Our question is which of 15 crystals that contain mercury has a volume per atom equal to 29.59 Å³, within a tolerance of 0.60 Å³. We answer it by calculating one candidate at a time, with WC in SIESTA 5.4.2. To guide the search we use the mean atomic mass, which is known for each candidate and shown in the following table.

```
candidate	structure	mean atomic mass (u)
Au2HgSiTe4	I-42m	141.63
HgPbTeSe	Pmm2	153.59
Cd3HgTe2S2	P3m1	107.14
LiHgSnSb2	P-4m2	113.95
ZnHgS2	P-4m2	82.52
HgZnTe2	R3m	130.29
Al3Hg	P-6m2	70.38
CdHgTeSe	R3m	129.89
HgGeH6	Fm-3m	34.91
HgSO4	F-43m	49.44
Ti3Hg	Pm-3n	86.05
Cd3Hg2SeS4	R3m	94.56
Na4HgAs2	R-3m	63.20
MgHgSi2S5O	P1	45.74
HgTe2I	Pmma	145.67
```

Earlier results for crystals that contain mercury show that those with a higher mean atomic mass mostly have a larger volume per atom. We use this trend to guide our choice. For the first run we choose Au2HgSiTe4, and obtain 31.12 Å³. This is too high, so we next choose a crystal with a lower mean atomic mass: HgZnTe2, whose mean atomic mass is 130.29 u. It gives 30.81 Å³. The last two results define a straight line, which reaches the target at a mean atomic mass of approximately 85.66 u. The remaining candidate nearest to this is Ti3Hg, with 86.05 u, and it gives 16.94 Å³. A straight line through the last two results places the target at a mean atomic mass of about 126.40 u. Of the remaining candidates, CdHgTeSe comes nearest, with 129.89 u, and it gives 32.15 Å³. A linear estimate from the last two results suggests a mean atomic mass of roughly 122.51 u. Among those left, LiHgSnSb2 is the nearest, at 113.95 u. Its result is 29.91 Å³. The value of 29.91 Å³ for LiHgSnSb2 lies within the tolerance, so no further candidates need to be calculated. The search took five runs.